**Which of the crystals of space group F-43m meets a target shear modulus**

Here the question is which of 13 crystals of space group F-43m reaches a shear modulus of 105.6 GPa, within 4.0 GPa. We answer it by calculating one candidate after another with PET-OMAD-S in UPET 0.3.1. Earlier calculations give the volume per atom of each candidate, as the table below lists.

| candidate | volume per atom (Å³) |
|---|---|
| GaAgPtRu | 14.62 |
| Hf5SiN8 | 12.19 |
| GaInSb2 | 31.58 |
| TaNbRuW | 15.87 |
| ZrSn5N8 | 13.26 |
| HfAl2Ru | 15.62 |
| TaAlAgRu | 15.41 |
| Li2InAg | 17.05 |
| CsRbSnBr6 | 34.19 |
| MgSc4ZnS8 | 20.62 |
| Cd8Te6SeS | 32.17 |
| NaLiAg6I8 | 34.61 |
| ZrAl2Ru | 15.81 |

Earlier results for crystals of space group F-43m show that those with a larger volume per atom mostly have a lower shear modulus, and this guides the choice of the next candidate.

1. The first candidate is MgSc4ZnS8, and its shear modulus is 30.0 GPa.
2. Too low, so we pick a crystal with a smaller volume per atom. The choice is ZrSn5N8, at 13.26 Å³, which gives 95.2 GPa.
3. Since the value is too low, the search moves to Hf5SiN8, whose volume per atom is smaller at 12.19 Å³. Its result is 106.2 GPa.

This crystal fits the target of 105.6 GPa, and the search concludes after three runs in total.